The target is a strain normal to the plane of 0.3 % for ReWMo2S8 (P3m1), within 0.1 %, and the variable to adjust is the biaxial strain in the (0001) plane. Each run was a calculation with PBE+D3(BJ) in GPAW. It should be said that runs could only be carried out at -1, -0.5, +0.5 and +1 %, and no intermediate settings were considered.

The search began with a run at +0.5 %, giving -0.2 %. It is known that a crystal that is stretched in a plane usually gets thinner across it. As the result up to this point was too low, this pointed towards -0.5 %, which gave 0.3 %. This lies close enough to the target of 0.3 %, and the search was therefore stopped after two runs.